The aim of this part was to find the biaxial strain in the (0001) plane at which the strain normal to the plane of Sb2S3 (R-3m) reached -0.852 %, within 0.100 %. To answer this, calculations were run with PBE+D3(BJ) in VASP 6.6.1. We were able to run the calculations at -1, -0.5, +0.5 and +1 % and at no other settings.

The search began at +0.5 %, with a result of -0.523 %.

At this point the value was too high. From physics, a crystal that is stretched in a plane usually gets thinner across it. Following this, +1 % was run next and gave -1.049 %. The search stopped with no setting inside the tolerance. Between the neighbouring settings +0.5 % and +1 % the result passed -0.852 %, but neither point was near enough. The closest was +1 %, which gave -1.049 %. Drawing a straight line between the two results gave roughly +0.81 % for the target.